Finding a crystal with a given defect formation energy among point defects in crystals that contain arsenic

The search runs over 9 point defects in crystals that contain arsenic. The target defect formation energy is 1.3 eV, within 0.1 eV. One candidate at a time gets a SevenNet-0+D3(BJ) calculation in SevenNet 0.13.0. Here is the outward shift of the neighbours of each candidate. We know these from earlier calculations.

```
candidate,crystal structure,defect,mean outward shift of neighbours (Å)
Al5SbAs3P,Cm,"Al vacancy (next to 2 As and 2 P), cell of 29 atoms",-0.24
GaInAsP,R3m,"Ga vacancy, cell of 27 atoms",-0.32
InAs,zinc blende,"As-on-In antisite, cell of 32 atoms",-0.11
AlGa10InAs2P10,P1,"P vacancy (site 6 of 10), cell of 23 atoms",-0.27
Al2InAsP2,P3m1,"Al vacancy (next to 1 As and 3 P), cell of 23 atoms",-0.25
AlInAsP,R3m,"As vacancy (next to 3 Al and 1 In), cell of 31 atoms",-0.36
Al2In3As2P3,R3m,"As vacancy (next to 4 Al), cell of 29 atoms",-0.34
GaInAs2,R3m,"In-on-As antisite (next to 1 Ga and 3 In), cell of 28 atoms",0.10
AlGa2In2As5,R3m,"Ga vacancy (site 2 of 2), cell of 29 atoms",-0.31
```

We can lean on earlier results for point defects in crystals that contain arsenic. In those, the defect formation energy is mostly lower where the outward shift of the neighbours is larger. So we pick candidates with that in mind. The first candidate is the Ga vacancy in GaInAsP. Its defect formation energy comes out at 2.2 eV. The value is above the target. Next comes a crystal with a larger outward shift of the neighbours: the As-on-In antisite in InAs, at −0.11 Å. Its result is 1.4 eV. This is close enough to 1.3 eV. So this crystal is the one we wanted.